Target minimum direct gap for ZnO (zinc blende): scan of thickness of a film with (110) faces

At which thickness of a film with (110) faces does the minimum direct gap of ZnO (zinc blende) reach 3.426 eV within 0.020 eV? Determined by calculations with PBE0@PBE in GPAW. Prior structure relaxation: r2SCAN. Only the settings 6.4, 8, 9.7 and 11.3 Å are available for runs.

Starting at 6.4 Å, the result is 3.760 eV.

With the value from the extreme setting too high, the search moves inward to 8 Å, which gives 3.632 eV.

Right direction, not far enough. Next 9.7 Å: 3.521 eV.

Moving further the same way, to 11.3 Å, gives 3.439 eV.

That matches 3.426 eV within tolerance, and the search stops here, after four runs.